Finding a suitable maximum zone-centre phonon frequency without LO shift among crystals that contain arsenic

This page records a search among 10 crystals that contain arsenic for a maximum zone-centre phonon frequency without LO shift of 238.3 cm⁻¹ (tolerance 10.0 cm⁻¹). Each candidate was calculated individually with MACE-MPA-0 as implemented in MACE 0.3.16. The bulk modulus of each candidate is known from earlier calculations and is listed in the table below.

| candidate | structure | bulk modulus (GPa) |
|---|---|---|
| GaIn3Sb2As2 | P3m1 | 44.87 |
| GaB2AsN4 | Pm | 181.00 |
| AlGa7Sb3As5 | Cm | 53.78 |
| CaZn2AsP | P3m1 | 59.84 |
| CdCoAs | P4/nmm | 93.82 |
| BAs | zinc blende | 173.06 |
| TaZn2SbAs4 | Pmm2 | 62.76 |
| Al2Ga2Sb3As | P-4m2 | 53.67 |
| Ca2CuAsO4 | P4/mmm | 98.53 |
| In5AsP4 | I-4m2 | 65.69 |

For crystals that contain arsenic, earlier results indicate that the maximum zone-centre phonon frequency without LO shift is mostly higher where the bulk modulus is higher. The choice of candidates follows this tendency. The value obtained for GaB2AsN4, the starting candidate, is 855.6 cm⁻¹. As the result exceeds the target, the search moves to a lower bulk modulus. The next candidate, GaIn3Sb2As2 (44.87 GPa), yields 215.2 cm⁻¹. Linear estimate from the last two results: a bulk modulus of about 49.78 GPa. The closest remaining candidate is Al2Ga2Sb3As, at 53.67 GPa. It gives 297.7 cm⁻¹. No untried candidate has a bulk modulus in the range from 44.87 GPa to 53.67 GPa, which is where the results so far and the guiding rule place the wanted crystal. The search therefore stops here. The nearest value obtained was 215.2 cm⁻¹, for GaIn3Sb2As2.